Which share of Sb replaced by As brings GaIn4Sb5 (Imm2) to the wanted mean nearest-neighbour distance

Here is how I looked for the share of Sb replaced by As that brings the mean nearest-neighbour distance of GaIn4Sb5 (Imm2) to 2.6181 Å, within 0.0080 Å. All runs used MACE-MPA-0+D3(BJ) in MACE. Keep in mind that the calculations can only be done at 0, 40, 60, 80 and 100 %.

The first run, at 80 %, gave 2.5961 Å. Too low, but with only one run I couldn't tell which way to move. A second run at 100 % gave 2.5794 Å. The last two runs, joined by a straight line, point to roughly 54 %. I used 60 %, the closest available, and it gave 2.6159 Å. With that, the target of 2.6181 Å is met within the tolerance, and the search is done.